Picking one of the crystals that contain potassium by its band gap

The goal is a band gap of 4.71 eV, within 0.20 eV. The candidates are 14 crystals that contain potassium. We compute them one by one using PBE in FLEUR. The atoms were not relaxed in these runs. That step had been done before, with PBEsol.

For each candidate, the mean atomic mass is already known. Here it is:

| candidate | structure | mean atomic mass (u) |
|---|---|---|
| K2PtCl4 | P4/mmm | 59 |
| K2O | antifluorite | 31 |
| K3As | P6_3/mmc | 48 |
| KNbS3 | R3m | 46 |
| Rb2KCrF6 | Fm-3m | 38 |
| KLiAg6Se4 | Cm | 84 |
| Rb2KGaF6 | Fm-3m | 39 |
| KNaCl2 | P4/mmm | 33 |
| K5AgSe3 | P-62m | 60 |
| KHf2BiO6 | Pmm2 | 70 |
| RbKBrF | Pmmm | 56 |
| KBiO3 | cubic perovskite | 59 |
| KNdMgHg | F-43m | 102 |
| KLaAsCl | R3m | 72 |

Earlier results for crystals that contain potassium show a trend. Those with a higher mean atomic mass mostly have a smaller band gap. We use this to guide the choice.

The search begins with KNdMgHg. Its band gap is 0.00 eV. The value is below the target. Next comes a crystal with a lower mean atomic mass: RbKBrF, at 56 u. Its result is 4.60 eV. That is close enough to the target. This crystal is the one, and it took two runs to find.